We search 12 films that contain hafnium for an ionisation energy of 7.3 eV, within 0.1 eV. Each candidate is calculated in turn with PBEsol in the unnamed plane-wave code. For each candidate, the mean nearest-neighbour distance from earlier calculations is shown in the table.

```
candidate	crystal structure	film	mean nearest-neighbour distance (Å)
HfCu2Se3(110)	C2/m	7.5 Å	2.37
Na2HfZnO4(010)	C2/m	7.8 Å	2.07
HfSi4C5(100)	I-4	14.1 Å	1.88
HfNF(110)	half-Heusler	5.4 Å	2.15
HfVO4(100)	P2_1	4.8 Å	1.89
HfTiO4(001)	P-42_1m	6.2 Å	1.85
HfSnO4(100)	Cmmm	10.2 Å	2.02
Hf2N2O(100)	C2/m	17.8 Å	2.09
Hf3As2S3(10-10)	P-62m	6.2 Å	2.42
Hf2SO3(110)	–	11 Å, S at the surface	2.12
KLaHf2O6(100)	I-42m	5.7 Å	2.09
Hf2Ti2SeO7(100)	–	12 Å, Se at the surface	1.95
```

Earlier data on films that contain hafnium show a trend. A larger mean nearest-neighbour distance mostly comes with a lower ionisation energy.

Hf2N2O(100) is calculated first. The ionisation energy is 4.9 eV. Too low. Next is HfTiO4(001), whose mean nearest-neighbour distance is smaller at 1.85 Å. The result is 7.3 eV. This is the crystal sought. The search ends after two runs.